The target was a density of 12.5 g/cm³, within 0.3 g/cm³, and the candidates were 12 crystals that contain cobalt. I calculated them one at a time with SevenNet-l3i5 in SevenNet.

The mean atomic mass of each candidate was already known and is listed below.

```
candidate  structure  mean atomic mass (u)
Mn5CoPt2      I4/mmm                    90
FeCoNiPt        Pmmm                    92
CoPt4           I4/m                   168
CoNiSi4     I4_1/amd                    38
Mn2CoPt       P4/mmm                    91
Ti2Co3Ir3       R-3m                   106
Ti3Co8Mo       P-4m2                    59
Co2NiRhP2      P-62m                    57
Y2TiCoO6       Fm-3m                    38
Co3Cu3Pt2       P4mm                    95
Mg2CoGeO4        R3m                    31
In3Co       P4_2/mnm                   101
```

In earlier results for crystals that contain cobalt, the density was mostly higher when the mean atomic mass was higher, which I used to pick the next candidate.

My first pick was Co2NiRhP2, with a result of 8.1 g/cm³. The result was below the target, so the next candidate needed a higher mean atomic mass. I chose Co3Cu3Pt2 (95 u), which gave 12.7 g/cm³. The result was within the tolerance, so the search among the crystals ended here after two runs.